We sought, among 8 films that contain selenium, a crystal with a band gap of 0.48 eV to within 0.08 eV. Candidates were calculated one after another with PBEsol using VASP 6.6.1.

Values of the mean nearest-neighbour distance from earlier calculations are collected for all candidates in the following table.

```
candidate	crystal structure	film	mean nearest-neighbour distance (Å)
SnPb2TeSe2(010)	Immm	6.5 Å	2.99
Al2Se3(010)	Cc	6.7 Å	2.39
CsGaSe3(010)	P2_1/c	12.8 Å	2.63
AlInAg2Se4(100)	I-4	12.0 Å	2.45
Pb3Te2Se(001)	Immm	13.4 Å	3.01
Be4CdSe5(100)	I-4m2	7.4 Å	2.22
Na3PSeS3(001)	–	14 Å, Se at the surface	2.37
TlMo3Se3(0001)	P6_3/m	8.9 Å	2.66
```

Earlier results for films that contain selenium show that those with a larger mean nearest-neighbour distance mostly have a smaller band gap. This trend was used to guide the choice among the candidates. We began with Al2Se3(010), for which the band gap is 1.91 eV. To lower the result, we selected a crystal with a larger mean nearest-neighbour distance: SnPb2TeSe2(010), at 2.99 Å. Its calculation yields 0.00 eV. The value lies below the target. The next candidate, TlMo3Se3(0001), has a smaller mean nearest-neighbour distance of 2.66 Å and gives 0.00 eV. With the value below the target, the search moved to AlInAg2Se4(100), a crystal with a smaller mean nearest-neighbour distance (2.45 Å), which gives 0.48 eV. As this value matches the target within the tolerance, the search ends with this crystal, after four runs in total.